Finding a crystal with the wanted formation energy among crystals that contain aluminium

Among 14 crystals that contain aluminium, we look for one with a formation energy of -0.661 eV/atom, to within 0.040 eV/atom. Each candidate is calculated in turn, with PET-MAD-S 1.6+D3(BJ) in UPET 0.3.1. The mean atomic mass is already known for every candidate, as listed below.

```
candidate,structure,mean atomic mass (u)
Al2B3As4P,Cm,41.71
Al4GaP5,Imm2,33.25
ScAl2BN4,Cm,20.72
Al2Ga2InP5,Cm,46.31
AlGa4P5,I-4,46.07
Al5AsN4,I-4,26.59
Al2Ga2InN5,Cm,37.83
AlGa2P3,I-4m2,43.23
Al2B3As3P2,Cm,37.31
ScAl2Ga3N6,P3m1,32.68
AlGaIn2As4,Pmm2,78.25
InAlN2,R3m,42.45
AlB3N4,Imm2,14.43
ScAl2Ga3P6,P3m1,41.16
```

The choice is guided by earlier results for crystals that contain aluminium, in which those with a higher mean atomic mass mostly have a higher formation energy. We begin with AlGa4P5, which gives -0.558 eV/atom. Above the target, so we choose Al2B3As4P, whose mean atomic mass of 41.71 u is lower, and obtain -0.159 eV/atom. The rule of thumb fails for Al2B3As4P, whose result moves away from the target. The mean atomic mass is not everything, so the search goes on. Since the result is above the target, we pick ScAl2BN4, with a lower mean atomic mass of 20.72 u. Result: -1.421 eV/atom. A linear estimate from the last two results points to a mean atomic mass of roughly 33.36 u. The closest remaining candidate is Al4GaP5, at 33.25 u, which gives -0.678 eV/atom. Close enough to -0.661 eV/atom. This crystal is the one we were after.